A target formation energy among crystals of space group Amm2 that contain oxygen

Which of 9 crystals of space group Amm2 that contain oxygen has a formation energy of -1.810 eV/atom, within 0.100 eV/atom? We calculated the formation energy one candidate at a time with SevenNet-0 in SevenNet 0.13.0.

For each candidate the volume per atom is already known from earlier calculations:

```
candidate   volume per atom (Å³)
Sr2ScTaO6                 13.690
Sc4ZrHfO10                13.839
SrTi3Pb2O9                12.738
BaSrZn2O4                 15.268
Zr3TiO8                   11.386
Rb2CuAuO4                 21.438
Zr3HfO8                   11.623
NbInSn2O6                 15.459
ZnPt3S4O2                 16.037
```

The choice is guided by earlier results for crystals of space group Amm2 that contain oxygen, in which a larger volume per atom mostly came with a higher formation energy. The search began with Sc4ZrHfO10, with a result of -3.556 eV/atom. Since the result is too low, we chose ZnPt3S4O2, whose volume per atom is larger at 16.037 Å³, and obtained -0.343 eV/atom. The last two results, taken on a straight line, call for a volume per atom near 15.033 Å³, and the best match remaining, BaSrZn2O4 with 15.268 Å³, gives -2.067 eV/atom. A straight line through the last two results puts the target at a volume per atom of about 15.383 Å³. Of the remaining candidates, NbInSn2O6 (15.459 Å³) comes nearest, and it gives -1.780 eV/atom. This is within the tolerance, so the crystal sought has been found after four runs.